The question is at which pressure the density of NbBiO4 (I-4m2) reaches 6.409 g/cm³, within 0.040 g/cm³. We answer it with SevenNet-l3i5 calculations in SevenNet. The available runs are at 0, 5, 10, 15 and 20 GPa only.

At 0 GPa the result is 6.216 g/cm³. The current value is too low, and pressure raises the density. So the next run uses 10 GPa. The result is 6.625 g/cm³. Fit a straight line to the last two results and the target lands at roughly 4.7 GPa. At 5 GPa, the nearest setting, we get 6.429 g/cm³. That is within the tolerance, so the search stops here.